The aim was to find the biaxial strain in the (001) plane that brings the in-plane stress of GaInAsP (Pmm2) to 0.51 GPa, within a tolerance of 0.09 GPa, on the basis of PET-OMat-S calculations carried out in UPET. Runs can be carried out only at -1, -0.5, +0.5 and +1 %, with no intermediate settings.

At −1 %, the initial run returns −0.94 GPa. With the current value too low, the choice of the next setting follows from the fact that more stretching needs more tensile stress. Accordingly, −0.5 % is calculated next and yields −0.46 GPa. From a straight line through the last two points, the target should lie at roughly +0.51 %. The run at +0.5 %, the nearest setting available, yields 0.45 GPa. Since this is within the tolerance, the search is complete after three runs.